The aim is to find the biaxial strain in the (001) plane at which Hf4Al6AgAu (C2/m) has a volume per atom of 17.41 Å³ to within 0.04 Å³, using MACE-MPA-0 in MACE 0.3.16. We can carry out calculations at -2, -1, 0, +1 and +2 %, and at no other settings.

The run at -2 % comes out at 17.19 Å³. The current value is too low. As stretching a crystal usually gives it more volume, 0 % is the sensible next step, and it gives 17.62 Å³.

The last two points, joined by a straight line, meet the target at about -1.0 %. We used -1 %, the nearest setting, which gives 17.40 Å³. That is within the tolerance of the target, so the search stops here.